Goal: among 12 crystals that contain gallium, find one whose effective electron mass is 0.35 mₑ within 0.01 mₑ. Method: PBEsol calculations in SIESTA, one candidate after another. Earlier calculations give the minimum direct gap of each candidate, as listed below.

```
candidate,minimum direct gap (eV)
AlGaIn4P6 (Cm),1.05
AlGaAsP (Pmm2),1.42
Ga2InBN4 (Cm),1.10
GaB2As2P (P3m1),1.37
Al3Ga3P2N4 (Cm),2.48
Sc7GaN8 (Pmm2),2.31
YGaIn2N4 (Pm),0.79
YScGaN3 (P3m1),1.72
GaInCdTe4 (I-4),0.99
Ga2CdS4 (spinel),1.72
Y2AlGaO6 (P-6m2),3.20
Al2GaIn3N6 (Cm),0.77
```

The choice is guided by earlier results for crystals that contain gallium. In these, the crystals with a larger minimum direct gap mostly also have a larger effective electron mass.

First, Ga2InBN4 is calculated. The result is an effective electron mass of 0.19 mₑ. This is too low, so the next candidate should have a larger minimum direct gap. We take AlGaAsP, whose minimum direct gap is 1.42 eV. It gives 0.31 mₑ. The value is short of the target, so a crystal with a larger minimum direct gap comes next. For YScGaN3, with 1.72 eV, the result is 0.35 mₑ. This result is within the tolerance, so this is the crystal being sought.